Mean nearest-neighbour distance across crystals of three elements: finding a match to the target

The aim is to find, among 12 crystals of three elements, a crystal whose mean nearest-neighbour distance is 3.060 Å to within 0.040 Å. Each candidate is calculated in turn with PBE using VASP.

Below are the candidates together with their mean atomic mass, which is known already.

\begin{tabular}{lrr}
\hline
candidate & structure & mean atomic mass (u) \\
\hline
WSnC2 & P3m1 & 81.6 \\
CaZn5O6 & Cm & 38.6 \\
PdIrSi2 & Pmc2\_1 & 88.7 \\
CsSnI3 & P4/mbm & 126.5 \\
CsGeI3 & R3m & 117.2 \\
Mg3ZnTe4 & P-43m & 81.1 \\
LaB5P & P4mm & 32.0 \\
Al4CuRu & I422 & 45.4 \\
Co8Pd3Ir3 & P3m1 & 97.7 \\
ScTaPb4 & F222 & 175.8 \\
Sc3TaO7 & Cmmm & 38.9 \\
Fe2NiPt & P2/m & 91.4 \\
\hline
\end{tabular}

Earlier results for crystals of three elements show that those with a higher mean atomic mass mostly have a larger mean nearest-neighbour distance, which helps guide the choice of the next candidate. The first candidate is Al4CuRu, and its mean nearest-neighbour distance comes out at 2.566 Å. The value falls short, so the next choice is Fe2NiPt, whose mean atomic mass of 91.4 u is higher. Its result is 2.600 Å. Being too low, this calls for a candidate with a mean atomic mass that is higher. CsSnI3, at 126.5 u, gives 3.341 Å. From a straight line through the last two points, the target should lie at a mean atomic mass of around 113.2 u. CsGeI3, at 117.2 u, is the closest of those left and gives 3.086 Å. This is the crystal we were looking for, so the search stops here.